Question: which of 10 crystals that contain lead has a band gap of 1.78 eV, within 0.07 eV? The band gap is calculated with PBEsol in Quantum ESPRESSO 7.5, one candidate at a time. Known mean atomic mass of the candidates:

```
candidate             mean atomic mass (u)
NaInPtPb (F-43m)                    135.02
Ba3Pb2O7 (I4/mmm)                    78.20
Pb2SeS (P4/nmm)                     131.36
PtPbTeSe (P4/mmm)                   152.21
LaTaPb2O6 (C2/m)                     83.03
Zn2Pb (antifluorite)                112.65
Hf2TiSnPb4O12 (I4mm)                 77.22
GePb4C5 (R3m)                        96.15
SnPbSeO2 (I4mm)                      87.38
VPb2BiO6 (Amm2)                      77.03
```

Trend for crystals that contain lead from earlier results: higher mean atomic mass, mostly smaller band gap. The search follows this trend.

The search begins with PtPbTeSe, for which the calculated band gap is 0.00 eV.

Too low. Moving to a lower mean atomic mass, GePb4C5 (96.15 u) is calculated next and gives 0.00 eV.

Below target, so the next choice is Hf2TiSnPb4O12, with a lower mean atomic mass of 77.22 u. It yields 2.34 eV.

A straight line through the last two results puts the target at a mean atomic mass of about 81.75 u. Of the remaining candidates, LaTaPb2O6 comes nearest (83.03 u). It gives 1.82 eV.

This meets the target within the tolerance, and the search among the crystals ends here.